At which biaxial strain in the (001) plane does the strain normal to the plane of WAs2 (C2/m) reach 0.34 %, within 0.06 %? We answer this with r2SCAN calculations in the unnamed plane-wave code. Only the settings -1, -0.5, +0.5 and +1 % are available, so the search is limited to these values.

The first run, at +0.5 %, gives -0.31 %. The current value is too low. From physics, a crystal that is stretched in a plane usually gets thinner across it. That points us to -0.5 %, and the run gives 0.32 %. With 0.32 % at -0.5 %, the target is met. In total we needed two runs.